Our task is to find, among 10 crystals that contain yttrium, a crystal whose band gap equals 4.26 eV within 0.20 eV. Calculations with PBE in GPAW are carried out for one candidate at a time. The mean nearest-neighbour distance of each candidate is known from earlier calculations and is listed in the following table.

\begin{tabular}{lr}
\hline
candidate & mean nearest-neighbour distance (Å) \\
\hline
YOF (R-3m) & 2.3228 \\
Y2In8Co (P4/mmm) & 3.0064 \\
Y2Al8Co (P4/mmm) & 2.7513 \\
SrY2Si2 (P4mm) & 2.8650 \\
Y2ZnP2Br2 (R3m) & 2.5745 \\
Lu2Y3AlO9 (P31m) & 2.0724 \\
LaYAl2O6 (R32) & 2.0058 \\
Y3AlO6 (R3) & 2.0544 \\
YZr (WC type) & 3.3343 \\
YAl2N3 (Cm) & 1.9596 \\
\hline
\end{tabular}

Since earlier results for crystals that contain yttrium show that a larger mean nearest-neighbour distance mostly accompanies a smaller band gap, we let the mean nearest-neighbour distance guide the choice.

1. We begin with Y2In8Co, for which the calculation gives 0.00 eV.
2. Too low a value calls for a smaller mean nearest-neighbour distance. The next candidate is Lu2Y3AlO9, at 2.0724 Å, and it yields 4.30 eV.

This meets the requirement, and the search is complete after two runs.